**Control of the density of Mn2AlB2 (Cmmm) by strain along [100] under uniaxial stress**

The question was at which strain along [100] under uniaxial stress the density of Mn2AlB2 (Cmmm) comes to 5.745 g/cm³, within 0.005 g/cm³. We answered it with PBE calculations in VASP. The calculations are limited to -2.4, -1.2, 0, +1.2 and +2.4 %.

We started at 0 % and obtained 5.807 g/cm³. So far the result is too high. It is known that stretching a crystal usually lowers its density. The search therefore moves to +1.2 %. There the value is 5.779 g/cm³.

A straight line through the last two runs reaches the target at about +2.7 %. The nearest available setting is +2.4 %, which gave 5.748 g/cm³. This meets the tolerance. In total, the search required three runs.

The following table summarizes every run in the sequence in which it was carried out.

| strain (%) | density (g/cm³) |
|---|---|
| 0 | 5.807 |
| 1.2 | 5.779 |
| 2.4 | 5.748 |